The question addressed here is which strain along [010] under uniaxial stress gives TaNbO4 (Pmmm) a mean nearest-neighbour distance of 2.0265 Å, with a tolerance of 0.0010 Å. The answer is obtained from PBEsol calculations in VASP 6.6.1. Runs can be carried out at -2.4, -1.2, 0, +1.2 and +2.4 % only.

An initial calculation at 0 % yields 2.0101 Å.

With the value too low, the relation that stretching a crystal usually moves its atoms apart determines the side on which to continue. The run at +2.4 % returns 2.0265 Å.

This is sufficiently close to 2.0265 Å, and the search concludes at this point.